Screening of crystals that contain silicon by formation energy

Which of 10 crystals that contain silicon has a formation energy of -0.2086 eV/atom, within 0.0200 eV/atom? The formation energy is calculated with PBEsol in VASP, one candidate at a time.

Values of volume per atom for the candidates are known from earlier calculations and are given in the following table.

```
candidate      structure  volume per atom (Å³)
CoNiRu2Si8           R3m                 13.72
Zr2Ta2Si3Ge           Pm                 16.78
Ta2CrSi6            C222                 13.53
Co2Si           P6_3/mmc                 10.31
NbW3Si7Ge           Imm2                 13.81
Si2SnC3           P6_3mc                 12.12
TaPtSi4             Amm2                 14.32
Nb2NiIrSi2          R-3m                 16.29
Nb2Co2NiPtSi4       C222                 13.20
SiGe2SnO8           Immm                  9.74
```

Earlier results for crystals that contain silicon show that those with a larger volume per atom mostly have a higher formation energy. This trend, which holds for crystals that contain silicon, was used to guide the choice.

1. The search begins with CoNiRu2Si8, which gives -0.4396 eV/atom.
2. Below target, hence a candidate with a larger volume per atom: TaPtSi4 (volume per atom 14.32 Å³) gives -0.2318 eV/atom.
3. The value falls short of the target. A larger volume per atom is chosen, that of Nb2NiIrSi2 (16.29 Å³), giving -0.2009 eV/atom.

The crystal sought is therefore this one. No further candidates were examined.